To find the thickness of a film with (010) faces at which the mean nearest-neighbour distance of Ta2MoCN2 (Amm2) comes to 2.042 Å (within 0.001 Å), I did a series of SevenNet-l3i5 calculations with SevenNet. The setup allows runs at 4.5, 9.1, 13.6 and 18.2 Å, but not at any other setting.

The first run, at 9.1 Å, gave 2.030 Å. The value was below the target, so I added a run at 18.2 Å to see the direction. That gave 2.047 Å.

With the target between the values at 9.1 Å and 18.2 Å, the next setting was 13.6 Å, which gave 2.042 Å. That was close enough, so the search ended after three runs.